Setting the mean nearest-neighbour distance of NaCoO2 (R-3m) by pressure

The task is to determine the pressure that brings the mean nearest-neighbour distance of NaCoO2 (R-3m) to 2.018 Å within 0.002 Å. All runs use PBE in SIESTA. Runs are available only at the following settings: 0, 2.5, 5, 7.5 and 10 GPa.

Starting at 0 GPa, the calculation gives 2.055 Å. Value so far: too high. Known behaviour: pressure usually brings the atoms closer together. Next setting: 2.5 GPa, result 2.045 Å.

Drawing a straight line through the last two points puts the target near 9.2 GPa. The run at 10 GPa, the closest available setting, gives 2.017 Å. Result accepted: 2.017 Å at 10 GPa. This meets the target after three runs.